## Search for the strain along [001] under uniaxial stress that gives BaSrZr2O6 (P4/mmm) a target density

Target: a density of 5.57 g/cm³ for BaSrZr2O6 (P4/mmm), within 0.01 g/cm³, reached by adjusting the strain along [001] under uniaxial stress. Each run is a MACE-MPA-0+D3(BJ) calculation in MACE 0.3.16. Runs are restricted to the settings 0, +0.8, +1.6 and +2.4 %.

A first run at 0 % gives 5.63 g/cm³.

The value so far is too high. Since stretching a crystal usually lowers its density, +1.6 % was run next. It gave 5.57 g/cm³. This is within the tolerance of the target, and the search ends.